Solution: choosing one of the gallium vacancies in crystals that contain selenium by its defect formation energy

I want to find, among 9 gallium vacancies in crystals that contain selenium, one with a defect formation energy of 2.33 eV within 0.03 eV. Each candidate is calculated separately with PET-OMat-S+D3(BJ) in UPET 0.3.1. For each candidate I already know the maximum shift of a host atom from earlier calculations:

```
candidate,crystal structure,defect,max. shift of a host atom (Å)
GaInSeS,P3m1,"Ga vacancy (next to 1 Ga and 3 S), cell of 31 atoms",0.7
GaSe,R3m,"Ga vacancy (site 1 of 2), cell of 27 atoms",1.2
Ga2In2TeSe3,P3m1,"Ga vacancy (site 2 of 2), −3% biaxial strain in the (0001) plane, cell of 31 atoms",1.2
GaIn3Se2S2,R3m,"Ga vacancy, +2.4% biaxial strain in the (0001) plane, cell of 31 atoms",1.2
Ga3InTeSe3,P3m1,"Ga vacancy (next to 1 Ga and 3 Se), −0.75% biaxial strain in the (0001) plane, cell of 31 atoms",2.3
Ga8Se7S,P1,"Ga vacancy (site 7 of 8), cell of 31 atoms",1.2
Ga4Se3S,R3m,"Ga vacancy (site 3 of 4), cell of 31 atoms",1.2
Ga3InSe4,P3m1,"Ga vacancy (site 3 of 3), cell of 31 atoms",0.9
Ga3In5Se5S3,Cm,"Ga vacancy (site 1 of 3), cell of 31 atoms",1.2
```

Among gallium vacancies in crystals that contain selenium, a larger maximum shift of a host atom has mostly gone with a lower defect formation energy in earlier results, and this guides my choice.

1. The first candidate is the Ga vacancy in Ga2In2TeSe3. Its defect formation energy is 1.88 eV.
2. To bring the value up I need a smaller maximum shift of a host atom, so I calculate the Ga vacancy in GaInSeS (0.7 Å) and find 2.76 eV.
3. I draw a straight line through the last two results. It meets the target at a maximum shift of a host atom near 0.9 Å, so I take the Ga vacancy in Ga3InSe4, with 0.9 Å, and get 2.33 eV.

The result is within the tolerance, so this is the crystal I wanted.